The question was which of 10 crystals that contain zinc had a band gap of 0.82 eV, within 0.05 eV. The band gap was calculated with PBE in ABINIT, one candidate at a time. The atomic positions and cells had been relaxed with r2SCAN before the present calculations were made. The values of the mean atomic mass, known in advance for each candidate, are collected below.

```
candidate     structure  mean atomic mass (u)
Cs4ZnAsP            R3m                   100
CdZnS2              R3m                    60
Zn2TeSe             R3m                    84
Zn2PI              P3m1                    72
Mg3Zn3Al4N8          C2                    27
K4ZnSb2          C222_1                    66
MgZnIn2Si2N6         P1                    38
Mg2Zn2Te3Se        Fmm2                    80
K4ZnBi2          C222_1                    91
ZnGaIn3CdO8         R3m                    51
```

The selection was guided by earlier results for crystals that contain zinc, in which the band gap was mostly smaller where the mean atomic mass was higher.

A first calculation, for ZnGaIn3CdO8, gave a band gap of 1.32 eV. Too high a value led to Zn2PI, whose mean atomic mass of 72 u was higher. The calculation gave 0.84 eV. The crystal examined last was accordingly the one being looked for.